Target: a strain normal to the plane of 1.37 % for Ga2AsP (P-4m2), within 0.20 %. The setting varied is biaxial strain in the (001) plane, and the strain normal to the plane is calculated with PET-OMat-S using UPET 0.3.1. Only the following settings can be checked: -2, -1, +1 and +2 %.

A first calculation at -1 % returns 0.85 %.

The value so far is too low. Since a crystal that is stretched in a plane usually gets thinner across it, the next run moves to -2 %, which gives 1.68 %. Since the results for -2 % and -1 % enclose the target of 1.37 % and both lie outside the tolerance, no available setting works. Of the two, -2 % is closer, giving 1.68 %. A straight line between them meets the target near -1.6 %.